The task here is to find the pressure that brings the Fermi velocity of InCu2Ag (F-43m) to 13.45 ×10⁵ m/s, with a tolerance of 0.01 ×10⁵ m/s. The answer comes from calculations with r2SCAN using the unnamed plane-wave code. Calculations are available only at the following settings: 0, 2, 4, 6 and 8 GPa.

The first run, at 8 GPa, gives 13.65 ×10⁵ m/s. Since the first run already sat at one end of the range of settings and its value was too high, the remaining candidates all lie on one side of it. Of these, 6 GPa comes next, and it gives 13.59 ×10⁵ m/s. A straight line through the last two runs reaches the target at about 1.3 GPa. The nearest available setting is 2 GPa, which gives 13.45 ×10⁵ m/s. That is close enough to 13.45 ×10⁵ m/s, and the search stops after three runs.

To summarize, the table that follows gives each run in turn, in the order in which they were made.

```
pressure (GPa)  mean Fermi velocity (×10⁵ m/s)
8                                        13.65
6                                        13.59
2                                        13.45
```